Finding the pressure that gives H2C3S2 (P2_1/c) a chosen minimum optical phonon frequency

We look for the pressure at which the minimum optical phonon frequency of H2C3S2 (P2_1/c) reaches 61 cm⁻¹ within 1 cm⁻¹, and answer this with rVV10 calculations in the unnamed plane-wave code. Only the settings 0, 2, 4, 6 and 8 GPa are open to calculation.

A first calculation at 0 GPa gives 40 cm⁻¹. A first result below the target at the outermost setting leaves only one direction open. The search therefore turns to 2 GPa and finds 52 cm⁻¹. The last two runs, joined by a straight line, point to about 3.5 GPa. At 4 GPa, the nearest available setting, the result is 58 cm⁻¹. The result approaches the target but does not reach it. A run further on, at 6 GPa, gives 61 cm⁻¹. With this value inside the tolerance, no further run is needed.